## Finding which of the films with (100) faces reach a wanted ionisation energy

Among 14 films with (100) faces, a crystal with an ionisation energy of 6.72 eV is sought, with a tolerance of 0.20 eV. Each candidate is calculated in turn, using MS2 in VASP 6.6.1. Each crystal structure had first been relaxed using PBEsol.

The table below lists the band gap for each candidate. The values come from earlier calculations.

```
candidate        crystal structure                    film  band gap (eV)
Zr3S2O4(100)                     –   8 Å, S at the surface            1.7
TaNO(100)                     C2/m                  18.6 Å            2.3
AlGa4AsP4(100)                Imm2                   5.8 Å            0.5
Sr2Ca2SiGe(100)             Pmn2_1                   9.8 Å            0.4
ZrO2(100)                        –   8 Å, O at the surface            3.9
Al3In2As5(100)                Imm2                   4.1 Å            2.0
GePbSeS(100)                Pmn2_1                   8.0 Å            1.1
TeSe(100)                       C2                  22.3 Å            0.4
KLiZnS2(100)                 I-4m2                   5.9 Å            1.6
K2HgO2(100)                 I4/mmm                   7.8 Å            1.6
Al5As4P(100)                 I-4m2                   8.0 Å            1.4
HfO2(100)                 P4_2/nmc                   3.6 Å            4.2
Bi2Se3(100)                   Pnma                  11.7 Å            1.1
Zr3Se2O4(100)                    –  8 Å, Se at the surface            2.1
```

Within films with (100) faces, earlier results show a trend. Those whose band gap is larger mostly have an ionisation energy that is higher. This trend guides which candidate is taken next.

Al5As4P(100) is calculated first. The result is 5.72 eV. A result that is too low calls for a larger band gap. The candidate TaNO(100) has 2.3 eV. It yields 6.93 eV. Line through the last two results: band gap ≈ 2.1 eV. Nearest candidate left is Zr3Se2O4(100) at 2.1 eV. It gives 6.68 eV. This value is within the tolerance. The search thus ends after three runs with this crystal.